## How the maximum atomic orbital moment of TaRuPb2O6 (P4/mmm) responds to pressure

The target is a maximum atomic orbital moment of 0.021 μB for TaRuPb2O6 (P4/mmm), with a tolerance of 0.001 μB. The setting varied is the pressure. Each run uses r2SCAN+SOC in VASP 6.6.1. The crystal structures were relaxed beforehand with r2SCAN. The set of possible settings was limited to 0, 5, 10 and 15 GPa.

A first calculation at 0 GPa returns 0.034 μB. Since the first setting lies at one end of the range, a result that is too high leaves only one side open. The search moves to 10 GPa. This run gives 0.025 μB. Fitting a straight line to the last two runs points to about 14.4 GPa. We take 15 GPa as the nearest option. The result is 0.021 μB. The result is within the tolerance. No further runs are needed.

For reference, every run from this screening is given below. The rows follow the order of execution.

```
pressure (GPa)  max. orbital moment of an atom (μB)
0                                             0.034
10                                            0.025
15                                            0.021
```